At which biaxial strain in the (010) plane does the in-plane stress of ZnCdO2 (Cm) reach −2.07 GPa, within 0.30 GPa? We answer this with PET-OMAD-S calculations in UPET 0.3.1. The search is limited to the settings -2, -1, +1 and +2 %.

We start at −1 % and obtain −1.27 GPa.

Because more stretching needs more tensile stress, a result that is too high points to −2 % as the next setting. That run gives −2.27 GPa.

That is within the tolerance, which ends the search after two runs.

Interpolated between the runs, exactly −2.07 GPa lies at roughly −1.80 %.